On the pressure required for a given isotopically pure lattice thermal conductivity at 300 K of CdBr2 (R-3m)

This section seeks the pressure that brings the isotopically pure lattice thermal conductivity at 300 K of CdBr2 (R-3m) to 2.25 W/(m K) within 0.06 W/(m K), using a series of PBE+D3(BJ) calculations in VASP. The set of settings at which calculations were possible is limited to 0, 1, 2 and 4 GPa.

At 0 GPa, the initial run yields 1.60 W/(m K). A value that is too low at an extreme setting leaves only one direction open. Accordingly, 2 GPa was examined next, and it gave 2.27 W/(m K).

With this result inside the tolerance, the search is complete after two runs. Interpolating between the calculated points, a value of exactly 2.25 W/(m K) would correspond to roughly 1.94 GPa.